Tuning the in-plane stress of Hg2TeS (P-4m2) by biaxial strain in the (001) plane

Goal: find the biaxial strain in the (001) plane that brings the in-plane stress of Hg2TeS (P-4m2) to 0.367 GPa within 0.040 GPa, using r2SCAN calculations in VASP. Runs are available only at -1, -0.5, +0.5 and +1 %.

My first setting was +0.5 %, which gives 0.202 GPa. Status: the value is too low. From physics, more stretching needs more tensile stress. I therefore ran +1 % next, which returned 0.394 GPa. That meets the target within tolerance. I ended the search after two runs.